### Locating a target ionisation energy among films with (001) faces

The task is to pick, from 13 films with (001) faces, a crystal with an ionisation energy of 7.21 eV within 0.10 eV. We calculate the ionisation energy with LDA in GPAW 26.7.0, one candidate at a time. All structures were first relaxed with r2SCAN and then used as they were. Earlier calculations provide the band gap of each candidate, and we list these values here.

```
candidate,crystal structure,film,band gap (eV)
HfSnO4(001),P2_1/c,8.0 Å,2.195
SiO2(001),rutile,4.0 Å,2.108
PbS(001),rock salt,14.8 Å,0.702
SiGeO4(001),P-42_1m,16.8 Å,0.856
MgS(001),rock salt,12.9 Å,2.519
CsClO4(001),F-43m,4.0 Å,5.539
Ta2O5(001),C2/c,5.4 Å,2.597
Li2SO4(001),P2_1/c,7.9 Å,5.782
GaAs(001),Pa-3,3.5 Å,1.655
PbSe(001),rock salt,15.6 Å,0.663
PbF2(001),Pnma,11.5 Å,4.188
ZrGeO4(001),I4_1/a,10.5 Å,3.640
Cs2Se(001),Pnma,10.7 Å,1.506
```

In earlier results for films with (001) faces, the band gap and the ionisation energy mostly rise together, those with a larger band gap having a higher ionisation energy. We follow this trend in choosing. A first calculation for Cs2Se(001) yields an ionisation energy of 3.01 eV. Being below the target, this points to a larger band gap, so we try CsClO4(001) at 5.539 eV. It yields 7.10 eV. The last two results, taken along a straight line, point to a band gap of about 5.647 eV. Among those left, Li2SO4(001) with 5.782 eV is nearest, and it gives 7.21 eV. This is the crystal we wanted, and the search ended after three runs.